## Searching crystals of space group R-3m for a chosen band gap

This search goes through 13 crystals of space group R-3m to find one with a band gap of 1.5 eV, within 0.2 eV. The band gap is calculated with HSE06 in VASP 6.6.1, one candidate at a time. These calculations start from structures that had already been relaxed with PBEsol.

As a starting point, the known mean atomic mass of every candidate is listed in the table below.

<table>
<tr><th>candidate</th><th>mean atomic mass (u)</th></tr>
<tr><td>NiO</td><td>37.35</td></tr>
<tr><td>Ca2NCl</td><td>32.40</td></tr>
<tr><td>BaCaF4</td><td>42.23</td></tr>
<tr><td>Ge3Sn3N8</td><td>49.01</td></tr>
<tr><td>GaInN2</td><td>53.14</td></tr>
<tr><td>Pb7Se3S4</td><td>129.68</td></tr>
<tr><td>AlCuO2</td><td>30.63</td></tr>
<tr><td>B6As</td><td>19.97</td></tr>
<tr><td>CaGe2</td><td>61.78</td></tr>
<tr><td>Y2ScInN4</td><td>49.20</td></tr>
<tr><td>Ba2PBr</td><td>96.38</td></tr>
<tr><td>AgBiS2</td><td>95.24</td></tr>
<tr><td>KNaI2</td><td>78.97</td></tr>
</table>

For crystals of space group R-3m, earlier results show a common pattern: when the mean atomic mass is higher, the band gap is mostly smaller. Let's use that to pick candidates.

As a first try, CaGe2 gives 0.0 eV. Because the result is too low, we choose BaCaF4, whose mean atomic mass of 42.23 u is lower. Its result is 8.6 eV. From the last two results, a linear estimate points to a mean atomic mass of roughly 58.37 u. We try GaInN2, whose mean atomic mass of 53.14 u is nearest, and obtain 1.8 eV. So far the search has not found a match. From the results and the rule that guided the search, the crystal we want should have a mean atomic mass between 53.14 u and 61.78 u, yet none of the remaining candidates falls in that range. The closest result came from GaInN2, with 1.8 eV.